# Searching crystals of three elements for a target effective electron mass

Which of 8 crystals of three elements has an effective electron mass of 0.69 mₑ, within 0.02 mₑ? The effective electron mass is calculated with PBE in GPAW for one candidate at a time. Structural relaxation preceded these calculations and was done with rVV10. For each candidate, earlier calculations give the minimum direct gap shown in the table.

| candidate | structure | minimum direct gap (eV) |
|---|---|---|
| BeSnS2 | P-6m2 | 1.25 |
| WMoO6 | Pmn2_1 | 2.00 |
| ZnPbS2 | P6_3mc | 1.56 |
| Mo2SeS3 | P3m1 | 1.12 |
| ZnPbSe2 | P6_3mc | 1.03 |
| W2SeS3 | P3m1 | 1.25 |
| ZnPbTe2 | P6_3mc | 1.09 |
| WMoO6 | Pmc2_1 | 2.14 |

Among crystals of three elements, a larger minimum direct gap has mostly gone with a larger effective electron mass in earlier results, and this guides the search. First comes WMoO6 (Pmn2_1), with an effective electron mass of 0.82 mₑ. That is too high, so a crystal with a smaller minimum direct gap comes next: BeSnS2, whose minimum direct gap is 1.25 eV. It gives 1.11 mₑ. Against expectation, BeSnS2 led away from the target, so factors besides the minimum direct gap matter. The search continues nonetheless. With the result above the target, ZnPbSe2 is chosen for its smaller minimum direct gap of 1.03 eV. It gives 0.26 mₑ. Linear estimation from the last two results suggests a minimum direct gap of about 1.14 eV. Nearest among those left is Mo2SeS3, with 1.12 eV, which gives 0.68 mₑ. The crystal thus meets the target within the tolerance, and the search ended.